## Share of Ag replaced by Au as a means to set the bulk modulus of Ag (fcc)

We determine, with PW91 in SIESTA, the share of Ag replaced by Au at which Ag (fcc) attains a bulk modulus of 126.62 GPa to within 3.00 GPa. Calculations are available only at 0, 25, 50, 75 and 100 %.

We begin at 50 % and obtain 110.06 GPa. This is too low, and one run does not show the direction, so a second run follows at 100 %. It gives 133.12 GPa. A linear estimate from the last two runs points to about 86 %. We run the nearest setting, 75 %, and obtain 118.09 GPa. Between the adjacent settings 75 % and 100 %, the result crosses the target of 126.62 GPa without either falling within tolerance. 100 % is closest, with 133.12 GPa. Linear interpolation gives about 89 %.